# Which strain along [0001] under uniaxial stress yields the wanted volume per atom for ZnGeN2 (R3m)

At what strain along [0001] under uniaxial stress does ZnGeN2 (R3m) have a volume per atom of 11.42 Å³, within 0.01 Å³? PBEsol runs in GPAW are used to find out. The available settings are -2, -1, 0, +1 and +2 %, and nothing in between can be run.

At 0 %, the first result is 11.55 Å³.

The value so far is too high. Since stretching a crystal usually gives it more volume, the next setting is -1 %. It gives 11.48 Å³.

The last two results, joined by a straight line, point to about -1.9 %. At -2 %, the closest setting, the value is 11.42 Å³.

Here the search ends, since the result is within the tolerance.